Crystals with the wurtzite structure screened for a given lattice parameter c

Calculations with PW91 in GPAW 26.7.0 were run one candidate at a time to find which of 8 crystals with the wurtzite structure had a lattice parameter c of 7.108 Å, within 0.070 Å.

The mean atomic mass of each candidate was already known and is listed below.

```
candidate	mean atomic mass (u)
CdSe	95.7
GeSn	95.7
PtSi	111.6
BP	20.9
ZnSe	72.2
ZnTe	96.5
MgO	20.2
GaP	50.3
```

Among crystals with the wurtzite structure, earlier results indicated that the lattice parameter c was mostly larger where the mean atomic mass was higher. The search was guided by this.

The first candidate was GaP, whose lattice parameter c came out at 6.432 Å. That was too low, so a crystal with a higher mean atomic mass came next: ZnSe, whose mean atomic mass was 72.2 u. It gave 6.636 Å. The value fell short of the target, so the search turned to a crystal with a higher mean atomic mass, CdSe at 95.7 u. The result was 7.133 Å. This was the crystal we had been looking for, and the search ended there.